The search determines the biaxial strain in the (0001) plane at which the volume per atom of HgTe (P3_221) reaches 32.66 Å³ to within 0.05 Å³, using r2SCAN calculations in the unnamed code. The computed data cover only the settings -0.5, 0, +0.5 and +1 %.

At 0 % the result is 32.79 Å³.
It is known that stretching a crystal usually gives it more volume. As the value obtained so far is too high, -0.5 % is chosen next and yields 32.55 Å³.
The target of 32.66 Å³ lies between the results for the adjacent settings -0.5 % and 0 %, neither of which is within the tolerance. The search therefore ends without a match. The nearest result, 32.55 Å³, belongs to -0.5 %, and linear interpolation places the target at about -0.27 %.